Calculations with EAM in LAMMPS determine at which share of Pt replaced by Pd the bulk modulus of CoNiPt2 (Cmmm) reaches 184.7 GPa, to within 2.0 GPa. The accessible settings are limited to 25, 50, 75 and 100 %.

The search starts at 100 %, which gives 173.7 GPa.
The opening run, at an extreme setting, gave too low a value. That leaves settings on a single side. Next is 75 %, with a result of 185.6 GPa.
The result lies close enough to 184.7 GPa, within the tolerance, and the search is complete.
Between the runs, interpolation gives about 76.9 % for a value of exactly 184.7 GPa.